The aim is to find which of 14 crystals of space group Amm2 that contain oxygen has a mean nearest-neighbour distance of 2.04 Å, to within 0.02 Å. The mean nearest-neighbour distance is calculated with r2SCAN in VASP 6.6.1, one candidate at a time.

The table below gives the known mean atomic mass of each candidate.

```
candidate	mean atomic mass (u)
TaNb2VO10	41.26
ZnGeO3	37.20
Hf3TiO8	59.28
NbAlSn2O6	45.33
NaLiTa2O6	48.78
K3Ta2NbB2O12	39.29
Ba3SnO4	74.34
ZrSn2Pb3O9	72.95
K3TaNb2O9	41.87
MgSiP2O8	20.19
HfTiAl4O10	30.89
Ba2TaBiO6	76.06
ZnSiO3	28.29
ZnSnO3	46.42
```

In earlier results for crystals of space group Amm2 that contain oxygen, a larger mean nearest-neighbour distance was mostly found where the mean atomic mass was higher. This relation, limited to crystals of space group Amm2 that contain oxygen, is used to select candidates. The search starts with Ba2TaBiO6, which gives 2.15 Å. This is too high, so the next candidate has a lower mean atomic mass: ZrSn2Pb3O9, with 72.95 u. It gives 2.11 Å. The result is above the target, which points to a crystal with a lower mean atomic mass. Hf3TiO8, whose mean atomic mass is 59.28 u, gives 1.99 Å. The search was closed after three runs without a match. On the results so far and the rule guiding the search, the crystal sought should have a mean atomic mass between 59.28 u and 72.95 u, yet none of the untried candidates falls within that interval. The closest value found was that of Hf3TiO8, at 1.99 Å.